We looked for a Fermi velocity of 4.32 ×10⁵ m/s, within 0.20 ×10⁵ m/s, among 16 crystals that contain zirconium. One candidate at a time was calculated with LAK in VASP. The crystal structures had been relaxed beforehand with a different method, PBEsol. The following table lists the mean atomic mass, which is known for every candidate.

```
candidate  structure  mean atomic mass (u)
Zr2CN         P4/mmm                  52.1
ZrTaC2          R-3m                  74.0
ZrNbN2        P4/mmm                  53.0
ZrHfN2        P4/mmm                  74.4
ZrWN2         P4/mmm                  75.8
ZrHf         WC type                 134.9
Zr2CO           R-3m                  52.6
Zr2Ag         I4/mmm                  96.8
ZrNb3           Cmmm                  92.5
ZrMoN2         P-3m1                  53.8
ZrMoN2          R-3m                  53.8
ZrTaN2         P-3m1                  75.0
ZrWN2          P-3m1                  75.8
Zr2CN           R-3m                  52.1
ZrCrN2         P-3m1                  42.8
ZrTiN2        P4/mmm                  41.8
```

For crystals that contain zirconium, earlier results indicate that the Fermi velocity is mostly lower where the mean atomic mass is higher. The choice of candidates follows this trend.

We started with ZrHfN2, which gave 10.38 ×10⁵ m/s.

The last result exceeded the target. We therefore moved to a higher mean atomic mass and calculated ZrHf (134.9 u), obtaining 4.39 ×10⁵ m/s.

It is therefore the crystal that was looked for. The search required two runs.